The mean nearest-neighbour distance of In2S3 (P-3m1) as a function of biaxial strain in the (0001) plane

At what biaxial strain in the (0001) plane would the mean nearest-neighbour distance of In2S3 (P-3m1) reach 2.6001 Å, within 0.0020 Å? Calculations with PBE+D3(BJ) in VASP were used to find out. Only a fixed set of settings was available for the simulations: -2, -1, 0, +1 and +2 %.

At 0 %, the starting point, the result was 2.5814 Å. The value so far was too low. Since stretching a crystal usually moves its atoms apart, the next run used +2 %, which gave 2.6012 Å. The value was within the tolerance of the target, which ended the search after two runs.